This search seeks the biaxial strain in the (001) plane for which the in-plane stress of WMoSi3Ge (P4mm) equals 9.764 GPa within 1.000 GPa. All runs are LDA calculations in VASP. Only the settings -2, -1, +1 and +2 % are available for calculation.

A first calculation at −1 % gives −5.151 GPa. The last result was too low. The relevant physical fact is that more stretching needs more tensile stress. Accordingly, +1 % was chosen next. This run gave 4.874 GPa. A straight line through the last two runs reaches the target at about +2.0 %. The nearest available setting is +2 %, which gives 9.302 GPa. The target is met within the tolerance. The search ends with this run.